Which pressure brings the minimum direct gap of La2YTaO7 (Cmmm) to 3.15 eV, within 0.01 eV? PBEsol calculations in VASP are made at several settings to find out. The available settings are limited to 0, 2.5, 5, 7.5 and 10 GPa.

The first run, at 0 GPa, gives 3.28 eV.
With the extreme setting, the first result was too high. The search therefore continued on the one remaining side with 5 GPa, which gave 3.15 eV.
This is within the tolerance. The search ends after two runs.